Among 9 crystals of space group P6/mmm that contain boron, one with a maximum zone-centre phonon frequency without LO shift of 920.0 cm⁻¹ is sought, within 10.0 cm⁻¹. The maximum zone-centre phonon frequency without LO shift comes from MACE-MPA-0 runs in MACE 0.3.16, one candidate after the other.

The table lists the volume per atom of each candidate, taken from earlier calculations.

| candidate | volume per atom (Å³) |
|---|---|
| FeB2 | 7.1 |
| ScB2 | 10.0 |
| CrB2 | 7.5 |
| YB2 | 11.9 |
| AlB2 | 8.4 |
| TaB2 | 9.2 |
| TaMn2B6 | 8.1 |
| MgB2 | 9.5 |
| VB2 | 7.8 |

In earlier results for crystals of space group P6/mmm that contain boron, volume per atom and maximum zone-centre phonon frequency without LO shift mostly move in opposite directions. A candidate with a larger volume per atom is therefore expected to have a lower maximum zone-centre phonon frequency without LO shift.

For AlB2, the first candidate, the maximum zone-centre phonon frequency without LO shift comes out as 637.5 cm⁻¹.

Since the value is too low, FeB2 is tried next for its smaller volume per atom of 7.1 Å³. It gives 912.6 cm⁻¹.

The result lies within the tolerance, so this is the crystal being sought.